Calculations with PBE in GPAW are used to find the biaxial strain in the (0001) plane at which the mean nearest-neighbour distance of NiPdGe (P3m1) is 2.411 Å, within 0.002 Å. The available runs are restricted to -1.6, -0.8, 0, +0.8 and +1.6 %, and no intermediate settings can be computed.

At 0 %, the first calculation yields 2.429 Å. The current value is too high. It is known that stretching a crystal usually moves its atoms apart. The search therefore moves to −1.6 %, which yields 2.411 Å. Since this is within the tolerance, the search terminates here, having required two runs.